Tuning the in-plane stress of Zn5NiO6 (P3m1) by biaxial strain in the (0001) plane

To find the biaxial strain in the (0001) plane giving Zn5NiO6 (P3m1) an in-plane stress of -1.555 GPa (tolerance 0.400 GPa), a series of PBEsol calculations was run in VASP 6.6.1. Runs are limited to -2, -1, +1 and +2 %.

The search starts at +2 %, with a result of 3.562 GPa.

So far the value is too high. It is known that more stretching needs more tensile stress. The next setting is therefore -1 %, which gives -1.726 GPa.

This meets the target of -1.555 GPa within the tolerance, and the search stops here.